I looked for one of 13 crystals of space group Cm with a density of 2.518 g/cm³ within 0.100 g/cm³, calculating the candidates one by one with r2SCAN+rVV10 in VASP.

The table below lists each candidate together with its mean atomic mass, known beforehand.

```
candidate     mean atomic mass (u)
Bi3SbTe3SeS2                 127.5
GeSnS2                        63.9
Mo4Te4Se3S                    96.9
Sn3Sb6Te11Se                 122.3
Al3B4N7                       15.9
TiSn2Se2S4                    63.5
Al2GaInAs2P2                  56.3
WMoSe2S2                      83.6
GaInSe2                       85.6
Ge2Bi2Te4Se                  128.1
MoSn2Se3S3                    74.1
GaInS2                        62.2
In5Sb2P3                      91.1
```

Within crystals of space group Cm, earlier results point to a higher density for those with a higher mean atomic mass in most cases, so I used that as a guide.

The first candidate was GeSnS2, with a density of 4.678 g/cm³. With the result too high, I turned to Al3B4N7, which has a lower mean atomic mass (15.9 u), and obtained 2.466 g/cm³. So this is the crystal in question, and the search ended after two runs.